### Search for a target lattice parameter c among crystals of the CdI2 type

This record addresses the following question: which of 10 crystals of the CdI2 type has a lattice parameter c of 4.4819 Å, within 0.0900 Å? The lattice parameter c is calculated for one candidate at a time with PBEsol in CP2K 2026.2. Listed below is the mean atomic mass of each candidate, which is known beforehand.

| candidate | mean atomic mass (u) |
|---|---|
| PdTe2 | 120.54 |
| PtTe2 | 150.09 |
| Nb2C | 65.94 |
| Hg2H | 134.06 |
| V2C | 37.96 |
| Ag2H | 72.25 |
| PdPt2 | 165.53 |
| Ta2C | 124.64 |
| AuPt2 | 195.71 |
| W2C | 126.56 |

For crystals of the CdI2 type, earlier results indicate that mean atomic mass and lattice parameter c mostly rise together. Candidates with a higher mean atomic mass are therefore expected to have a larger lattice parameter c.

1. For Ta2C, the first crystal calculated, the lattice parameter c is 4.9291 Å.
2. The value is above the target. Next comes a crystal with a lower mean atomic mass: PdTe2, at 120.54 u. Its result is 5.1892 Å.
3. PdTe2 moved the result away from the target, showing that the mean atomic mass is not all that matters. As the result exceeds the target, the next candidate should have a lower mean atomic mass. Nb2C, with 65.94 u, yields 4.9664 Å.
4. To bring the result down, a crystal with a lower mean atomic mass is chosen, namely V2C at 37.96 u, and it yields 4.4889 Å.

As the result falls within the tolerance, this crystal is the one the search was for.